The question is at which share of W replaced by Mo the band gap of WTeS (single layer) reaches 1.031 eV, within 0.010 eV. We answer it with PBEsol calculations in Quantum ESPRESSO. The crystal structures had been relaxed with r2SCAN before these calculations. In this protocol, the allowed settings are fixed to 0, 25, 50, 75 and 100 %. Intermediate settings cannot be run.

Run 1 is made at 0 %. Result: 1.143 eV. The first run used a setting at one end of the available range, and its result came out too high. Only settings on one side are left to try, so the next run uses 25 %. It gives 1.079 eV. A straight line through the last two runs reaches the target at about 44 %. The nearest available setting is 50 %, which gives 1.026 eV. Since this value is within the tolerance, we stop here, after three runs.

Below, the runs described in this section are listed in the order in which they were done.

```
share replaced (%)  band gap (eV)
0                           1.143
25                          1.079
50                          1.026
```